Among 9 crystals that contain nickel, the aim is to find one whose density of states near the Fermi level is 0.174 states/eV per atom, within 0.008 states/eV per atom. Each candidate is calculated in turn with HSE06 using the unnamed code. For each candidate, the volume per atom is already known from earlier calculations:

| candidate | structure | volume per atom (Å³) |
|---|---|---|
| NiPdGe2 | P2_1/m | 14.624 |
| NbNi2Si2 | I4/mmm | 12.658 |
| HfNi2Si2 | I4/mmm | 13.359 |
| NiSn | NiAs type | 16.897 |
| ZrNi2Si2 | I4/mmm | 13.498 |
| TaNi2Si2 | I4/mmm | 12.601 |
| TaNi | P4/nmm | 14.230 |
| InNi3N | Pm-3m | 11.231 |
| FeNi3 | Cu3Au type | 11.270 |

Earlier results for crystals that contain nickel show that those with a larger volume per atom mostly have a higher density of states near the Fermi level. This guides the choice of the next candidate.

The first candidate is NiSn, with a density of states near the Fermi level of 0.387 states/eV per atom. That is too high, so a crystal with a smaller volume per atom comes next: TaNi2Si2, whose volume per atom is 12.601 Å³. It gives 0.261 states/eV per atom. To bring the value down, a crystal with a smaller volume per atom is chosen: InNi3N, at 11.231 Å³. It gives 0.170 states/eV per atom. That matches the target of 0.174 states/eV per atom, and the search stops with this crystal.